Finding the strain along [001] under uniaxial stress that gives Pd2RhIr (C2/m) a chosen mean nearest-neighbour distance

Using VASP 6.6.1 with PBEsol, we search for the strain along [001] under uniaxial stress at which Pd2RhIr (C2/m) reaches a mean nearest-neighbour distance of 2.66 Å, within 0.01 Å. Calculations are available only at the following settings: -3, -2, -1 and 0 %.

The search begins at 0 %, where the result is 2.70 Å. The value so far is too high. Since stretching a crystal usually moves its atoms apart, the next setting should lie on the side this indicates, so we try -1 %. It gives 2.69 Å. Since the last step helped but did not go far enough, the next run is at -2 %. It gives 2.68 Å. The change was in the right direction but not large enough. So we move further, to -3 %, which gives 2.66 Å. This lies close enough to the target, and we stop here.